**Looking through crystals of space group P-4m2 for a set value of maximum zone-centre phonon frequency without LO shift**

This search goes through 8 crystals of space group P-4m2 one at a time, calculating the maximum zone-centre phonon frequency without LO shift with PET-OMat-S+D3(BJ) in UPET 0.3.1, until one reaches 279 cm⁻¹ within 7 cm⁻¹. For each candidate, the bulk modulus from previous calculations is listed below.

```
candidate   bulk modulus (GPa)
YScN2                   128.26
AlGaIn2P4                74.34
AlInBi2                  38.46
CdHgI4                   13.87
AlGaIn2Sb4               45.02
AlGaIn2As4               61.50
GaIn5P6                  67.19
CsRbMgSe2                25.48
```

Earlier results for crystals of space group P-4m2 show that those with a higher bulk modulus mostly have a higher maximum zone-centre phonon frequency without LO shift, which guides the choice here.

We begin with GaIn5P6. Its maximum zone-centre phonon frequency without LO shift is calculated as 344 cm⁻¹. Above target, hence a candidate with a lower bulk modulus: AlInBi2, with 38.46 GPa, giving 276 cm⁻¹. This is the crystal we were looking for, so the search stops here.